Finding the strain along [1-100] under uniaxial stress that gives WN (WC type) the wanted uniaxial stress

We want to find the strain along [1-100] under uniaxial stress at which WN (WC type) has a uniaxial stress of 4.263 GPa, within 0.800 GPa. The runs are done with PBE in VASP. Keep in mind that calculations are available only at -1.6, -0.8, +0.8 and +1.6 %, so the answer has to be one of these settings.

At −1.6 %, the first calculation yields −8.331 GPa.

So far the result is too low. Recall that more stretching needs more tensile stress. Following that, we try +0.8 % next and obtain 4.017 GPa.

That is close enough to the target of 4.263 GPa, and the search ends after two runs.